Adjusting strain along [001] under uniaxial stress to reach a given transverse strain in Ta2MoC3 (C2/m)

Task: find the strain along [001] under uniaxial stress at which the transverse strain of Ta2MoC3 (C2/m) reaches 0.19 %, within 0.04 %. Calculations with r2SCAN in VASP answer this. Calculations can be set up at -1.5, -0.75, +0.75 and +1.5 % and at no other settings.

The first run, at -1.5 %, gives 0.39 %. The value is too high. Since a crystal that is stretched in one direction usually shrinks across it, the next run uses +0.75 %, which gives -0.19 %. A straight-line estimate gives about -0.72 %. The nearest setting, -0.75 %, yields 0.20 %. The target is met within the tolerance, which ends the search.